The task is to find which of 14 crystals of three elements has a formation energy of -0.737 eV/atom, to within 0.040 eV/atom. The formation energy is calculated for one candidate at a time with MACE-MPA-0 in MACE 0.3.16. Previous calculations provide the mean nearest-neighbour distance for each candidate, as follows.

```
candidate  structure  mean nearest-neighbour distance (Å)
TaMo2B6       P6/mmm                                 1.99
ScAlO3            R3                                 1.95
Ba3PN          Pm-3m                                 2.92
Cu2GeSe3        Imm2                                 2.41
HfW3Si5           Cm                                 2.57
Ge4SnPb3       P-43m                                 2.71
Fe4Si3Ge          R3                                 2.29
CuSbTe2         R-3m                                 2.90
HfTaC           P3m1                                 2.23
Zr3MoSi4          Pm                                 2.56
Al4CuRu       P4/mmm                                 2.53
AlB3N4        P6_3mc                                 1.62
ZrTi2Si2      I4/mmm                                 2.53
In3Te2S        P-3m1                                 2.99
```

The selection draws on earlier results for crystals of three elements, in which a larger mean nearest-neighbour distance has mostly been accompanied by a higher formation energy.

CuSbTe2 was calculated first and gives -0.034 eV/atom. The value exceeds the target. We therefore moved to HfW3Si5, whose mean nearest-neighbour distance is smaller at 2.57 Å, and obtained -0.264 eV/atom. From the last two results, a linear estimate puts the target at a mean nearest-neighbour distance of roughly 1.89 Å. Among those left, ScAlO3 is nearest with 1.95 Å. It yielded -3.349 eV/atom. This is below the target, so a crystal with a larger mean nearest-neighbour distance was chosen next: Zr3MoSi4, whose mean nearest-neighbour distance is 2.56 Å. It gives -0.743 eV/atom. This crystal meets the requirement, and no further candidates need checking.